**Reaching a chosen density in Al2Cu (I4/mcm) by adjusting the share of Al replaced by Sn**

This work finds, by optB86b-vdW calculations with VASP, the share of Al replaced by Sn for which the density of Al2Cu (I4/mcm) equals 7.3 g/cm³ to within 0.2 g/cm³. Runs are available at 0, 25, 50, 75 and 100 % and at no intermediate values.

Starting from 50 %, the result is 6.6 g/cm³. Below target after one run, the search continues at 25 %, with a result of 5.6 g/cm³.

From a straight line through the two latest results, the target lies near 68 %. We use 75 %, the closest setting, and obtain 7.3 g/cm³. This value is within the tolerance, and the search stops here after three runs.